Finding the biaxial strain in the (010) plane that gives Ag2PdO2 (Immm) a chosen mean nearest-neighbour distance

For Ag2PdO2 (Immm), which biaxial strain in the (010) plane gives a mean nearest-neighbour distance of 2.1265 Å? Within 0.0006 Å is close enough. Calculations with PET-MAD-S 1.6 in UPET will tell. Calculations can be run at -2, -1, 0, +1 and +2 %, and at no other setting.

The first run is at 0 %. It gives 2.1323 Å.

That is too high. A second point is needed to see the trend. At +1 % the value is 2.1293 Å.

A straight line through the last two runs reaches the target at about +1.9 %. The nearest setting available is +2 %. It gives 2.1266 Å.

This is within the tolerance, so the search ends.